Searching among crystals of three elements for a crystal with a set effective electron mass

Which of 8 crystals of three elements has an effective electron mass of 0.406 mₑ, within 0.030 mₑ? I calculate the effective electron mass with TPSS in VASP, one candidate at a time. The crystal structures used here had been relaxed beforehand with PBEsol.

For each candidate, the band gap from earlier calculations is:

```json
[
  {"candidate": "CdZnS2", "structure": "P3m1", "band gap (eV)": 1.64},
  {"candidate": "NaClO3", "structure": "P2_1/m", "band gap (eV)": 5.35},
  {"candidate": "Zn3CdS4", "structure": "P3m1", "band gap (eV)": 1.83},
  {"candidate": "LuPO4", "structure": "P6_222", "band gap (eV)": 5.60},
  {"candidate": "MgSiO3", "structure": "C2/m", "band gap (eV)": 4.70},
  {"candidate": "Ge2SnO6", "structure": "C2", "band gap (eV)": 2.84},
  {"candidate": "Zr3SnO8", "structure": "R-3", "band gap (eV)": 3.50},
  {"candidate": "Ta2Cd2O7", "structure": "Fd-3m", "band gap (eV)": 2.20}
]
```

For crystals of three elements, earlier results link a larger band gap to a larger effective electron mass in most cases. I pick candidates with this in mind.

My first run is for Ta2Cd2O7, and the result is 0.314 mₑ. That is too low, so I take a crystal with a larger band gap next: Ge2SnO6, whose band gap is 2.84 eV. It gives 0.396 mₑ. This is the crystal I was looking for, so the search ends here.